We want the biaxial strain in the plane normal to [001] at which BAs (zinc blende) has a shortest interatomic distance of 2.090 Å, give or take 0.002 Å. To find it we run PBEsol calculations with the unnamed code. Keep in mind, though, that runs are possible at -3, 0, +1.5, +2, +2.5 and +3 % and nowhere in between.

First we try 0 %. That gives 2.065 Å. The value so far is too low, and since stretching a crystal usually moves its atoms apart, the next setting to try is +2 %, which gives 2.085 Å. The linear estimate from the last two runs is about +2.50 %. We take +2.5 %, as close as we can get, which gives 2.090 Å. That result is within the tolerance, and the search ends.

The following table lists each of these runs, from the first one to the last.

| strain (%) | shortest distance (Å) |
|---|---|
| 0 | 2.065 |
| 2 | 2.085 |
| 2.5 | 2.090 |